Goal: the biaxial strain in the (100) plane that brings the strain normal to the plane of ZnHgTeSe (Pmm2) to 0.51 %, within 0.09 %. Each run is a calculation with PBE+D3 in GPAW 26.7.0. For reference, the settings that can be run are -1, -0.5, +0.5 and +1 %. Values in between cannot be computed directly.

At +1 % the result is −0.89 %. The value so far is too low. Since a crystal that is stretched in a plane usually gets thinner across it, the next run moves to −0.5 %, which gives 0.47 %. With this result inside the tolerance, the search is complete after two runs.